The question is at which pressure the median optical transition energy of Ge3PbTe4 (R3m) reaches 3.087 eV, within 0.020 eV. I answer it with r2SCAN (shifted to the PBEsol0 gap) calculations in VASP. Keep in mind that the setup allows 0, 1, 2 and 3 GPa and nothing else.

The first result, at 0 GPa, is 3.304 eV.

The first run was made at an extreme of the available settings, and the value obtained was too high. Only the settings on one side therefore remain, and 2 GPa is taken next. It gives 3.092 eV.

This lies within the tolerance, so I stop the search.